Finding the biaxial strain in the (001) plane that gives Mg2SiO4 (spinel) its wanted mean nearest-neighbour distance

We ask at which biaxial strain in the (001) plane the mean nearest-neighbour distance of Mg2SiO4 (spinel) reaches 1.7735 Å, within 0.0010 Å, and answer this with calculations using PBEsol in GPAW 26.7.0. Only the settings -3, -2, -1 and 0 % enter the calculations, so the answer must come from among them.

The search starts at 0 %, where the result is 1.7908 Å. The value so far is too high. Since stretching a crystal usually moves its atoms apart, the search moves to -2 %, which gives 1.7729 Å.

With this result inside the tolerance, the search concludes. Interpolating between the runs, we expect exactly 1.7735 Å at about -1.93 %.